# Matching a chosen formation energy among crystals that contain gallium: a worked exercise

Our target is a formation energy of -0.451 eV/atom, with a tolerance of 0.090 eV/atom. The candidates are 11 crystals that contain gallium. We compute their formation energies one by one with MACE-MPA-0 in MACE. We already know the volume per atom for every candidate from earlier calculations. They are collected in the following table.

| candidate | structure | volume per atom (Å³) |
|---|---|---|
| AlGaAg2O4 | P-6m2 | 12.02 |
| Sc3Ga2InN6 | R3 | 13.73 |
| Ga3InSbAs2P | Pmm2 | 25.81 |
| SmGa3Pd | I-4m2 | 18.95 |
| Ga3InSbAs2P | Pm | 25.99 |
| MgAlGaO4 | Imma | 10.22 |
| Ga3BAs3N | Cm | 18.54 |
| GaRh3Ge2 | P6/mmm | 16.84 |
| AlGa3InSbAs4 | Cm | 26.01 |
| GaInAs2 | Cm | 26.82 |
| Li3Al2GaO6 | Cm | 10.71 |

We can use a trend found in earlier results for crystals that contain gallium. In these crystals, the formation energy is mostly higher where the volume per atom is larger. That guides our choice. The search begins with Sc3Ga2InN6, which gives -0.988 eV/atom. This is too low. So we choose a crystal with a larger volume per atom: GaRh3Ge2, with 16.84 Å³. It gives -0.452 eV/atom. The tolerance is met. We have found the crystal after two runs.